# Searching crystals of space group C2/m for a wanted shear modulus

We look for a shear modulus of 88.94 GPa, within 4.00 GPa, among 11 crystals of space group C2/m. The shear modulus is calculated with PET-OMat-S in UPET 0.3.1, one candidate at a time.

The table below lists the volume per atom for every candidate, taken from earlier calculations.

| candidate | volume per atom (Å³) |
|---|---|
| Ga2Pd3Sb2 | 20.29 |
| Sc3AlIn2N6 | 11.56 |
| SrHfC4 | 13.91 |
| Al5Cu4Ag | 14.79 |
| CuAu4 | 16.80 |
| NiPd | 13.17 |
| Co3Ru | 11.63 |
| Ni2BC | 8.23 |
| V2Co3Cu3 | 11.53 |
| FeMoB8 | 7.95 |
| SrZrAl8 | 20.16 |

We can lean on earlier results for crystals of space group C2/m. In those, crystals with a larger volume per atom mostly had a lower shear modulus. The choice follows this trend.

Our first calculation is for Sc3AlIn2N6. It gives 118.38 GPa.

That is too high. So next we pick a crystal with a larger volume per atom: SrHfC4, at 13.91 Å³. It gives 42.81 GPa.

Draw a straight line through the last two results. It reaches the target near a volume per atom of 12.48 Å³. The closest remaining candidate is NiPd (13.17 Å³), and it gives 56.96 GPa.

The result is too low. We move to a smaller volume per atom and take Co3Ru (11.63 Å³). It gives 99.25 GPa.

After four runs, the search stops here without a match. The results so far, read together with the rule that guided the search, put the wanted volume per atom between 11.63 Å³ and 13.17 Å³. None of the untried candidates falls in that range. The closest result was for Co3Ru, at 99.25 GPa.